We want to find, among 11 crystals that contain lithium, a crystal with a minimum direct gap of 7.74 eV, allowing 0.20 eV either way. The minimum direct gap is calculated for one candidate after another with MS2 in GPAW 26.7.0. Before these calculations, the crystal structures had been relaxed with a different method, r2SCAN.

Before starting, it helps to list what we already know: the mean atomic mass of every candidate.

| candidate | mean atomic mass (u) |
|---|---|
| Cs2K3LiTeO2 (P-4m2) | 61 |
| LiInS2 (I4_1/amd) | 46 |
| NaLiHf4Bi2O12 (Pm) | 68 |
| BaLiF3 (cubic perovskite) | 40 |
| K5LiSe3 (P-62m) | 49 |
| LiGaSe2 (I-42d) | 59 |
| NaLiMg2F6 (Amm2) | 19 |
| Li2Se (antifluorite) | 31 |
| LiInSe2 (I4_1/amd) | 70 |
| Na2LiScCl6 (Fm-3m) | 31 |
| NaLiSc2Hf4O12 (Pm) | 51 |

A useful pattern from earlier results: among crystals that contain lithium, a higher mean atomic mass mostly comes with a smaller minimum direct gap. We will use this as a guide. Starting with Li2Se, we get a minimum direct gap of 4.15 eV. Since the value falls short, we look for a lower mean atomic mass. NaLiMg2F6 has 19 u, and its result is 7.63 eV. This crystal matches the target closely enough, and the search is complete.